Using RPBE in PySCF, we search for the biaxial strain in the (0001) plane at which the band gap of BaTiO3 (R3m) equals 2.410 eV within 0.010 eV. All calculations use structures relaxed with PBEsol. At present, runs can be done only at -1, 0, +1 and +2 %.

At 0 %, the first run gives 2.329 eV.
This falls short of the target. To learn the direction, we run at -1 % and get 2.243 eV.
A straight line through the last two results meets the target at about +0.9 %, so we run at the nearest available setting, +1 %, and get 2.408 eV.
This is close enough to the target, and the search ends after three runs.